The transverse strain of NaLiTa2O6 (R3) as a function of strain along [1-100] under uniaxial stress

The task is to find the strain along [1-100] under uniaxial stress at which NaLiTa2O6 (R3) has a transverse strain of −0.32 %, to within 0.06 %. The calculations use PBEsol in VASP. The choice of settings is limited to -3, -1.5, +1.5 and +3 %.

Starting at +3 % gives −0.52 %. The value so far is too low. Since a crystal that is stretched in one direction usually shrinks across it, the next run uses +1.5 %. It gives −0.29 %. The result lies within the tolerance, and the target of −0.32 % is met after two runs.